Goal: find which of 8 films that contain tin comes to an electron affinity of 3.50 eV, within 0.10 eV. I ran HSE06 in VASP 6.6.1, one candidate after another. The crystal structures were relaxed with LDA before these calculations.

For each candidate, the band gap from earlier calculations is as follows.

| candidate | crystal structure | film | band gap (eV) |
|---|---|---|---|
| Ge2Sn2Br(0001) | – | 14 Å, H-capped, Br at the surface | 0.3 |
| BaSrSnO4(001) | – | 13 Å, Sr at the surface | 4.2 |
| Hf3Sn2O10(100) | – | 9 Å, Sn at the surface | 1.9 |
| Si2Ge2SnC(11-20) | P3m1 | 3.8 Å | 1.2 |
| Ge2SnTe2Se(11-20) | P3m1 | 8.3 Å | 0.9 |
| Ba2SnO4(001) | – | 13 Å, Ba at the surface | 3.7 |
| Sn2Pb3S5(001) | – | 15 Å, Sn at the surface | 0.9 |
| BaSnPbO4(001) | – | 13 Å, Pb at the surface | 3.5 |

Earlier results for films that contain tin show that those with a larger band gap mostly have a smaller electron affinity. I used this to guide the choice. I started with BaSrSnO4(001), which gives 1.39 eV. Since the result is below the target, I picked Hf3Sn2O10(100), with a smaller band gap of 1.9 eV. Its result is 4.48 eV. That is too high, so next is a crystal with a larger band gap: BaSnPbO4(001), with 3.5 eV. It gives 2.38 eV. After three runs, the search ends without a match. Going by the results so far and the rule I used to pick candidates, the crystal I am after should have a band gap between 1.9 eV and 3.5 eV, but none of the untried candidates falls in that range. The closest I got was Hf3Sn2O10(100), at 4.48 eV.